**Determination of the pressure at which AlB7P8 (P-6m2) attains a target lattice parameter a**

It was to be determined at which pressure the lattice parameter a of AlB7P8 (P-6m2) comes to 6.52 Å within 0.01 Å. Calculations were performed with Quantum ESPRESSO 7.5 at the PBE+D3(BJ) level. No runs can be carried out except at 0, 1.5, 3, 4.5 and 6 GPa.

A first calculation was made at 0 GPa, yielding 6.59 Å. A value that is too high has been obtained up to this point. Since pressure usually shortens the lattice parameters, the setting 3 GPa is selected next, and the result is 6.55 Å.

The direction of the last step was correct, but a larger change was required. At 6 GPa, 6.52 Å was obtained. This lies within the tolerance, and the search is ended.